The question is which of 14 crystals of four elements reaches a formation energy of −3.30 eV/atom, within 0.09 eV/atom. Each candidate is calculated in turn, with PBEsol in VASP. Known values of mean nearest-neighbour distance from earlier calculations are given in the table for each candidate.

| candidate | structure | mean nearest-neighbour distance (Å) |
|---|---|---|
| Cd3Hg4Se3S4 | R3m | 2.5623 |
| Fe2CoNi2Pt3 | Fmm2 | 2.5674 |
| Na3Sc3Ga2N6 | P-6 | 2.0135 |
| Tl2Ag2SnS4 | Ibam | 2.6053 |
| HfTi2TaSi4 | Pm | 2.4943 |
| Sr2FeWO6 | Fm-3m | 2.1113 |
| Al2In3As3P2 | Cm | 2.4819 |
| YScAlN3 | I4mm | 2.0625 |
| LaScSi2O7 | C2 | 1.7385 |
| Ti6VSiC4 | P-6m2 | 2.1992 |
| HfTi2MoN4 | P3m1 | 2.1286 |
| Li4Fe3NiO8 | R-3m | 1.9619 |
| Ga2Tl2Te3Se | Pma2 | 2.7723 |
| YSc2InN4 | P4/mmm | 2.3140 |

Among crystals of four elements, a larger mean nearest-neighbour distance mostly goes with a higher formation energy, according to earlier results. We use this to choose the next candidate.

First candidate: HfTi2MoN4. Its formation energy comes out at −1.47 eV/atom. This is too high. The next choice is LaScSi2O7, whose mean nearest-neighbour distance is smaller, at 1.7385 Å. It gives −3.27 eV/atom. The result is within the tolerance. This crystal is the answer. The search took two runs.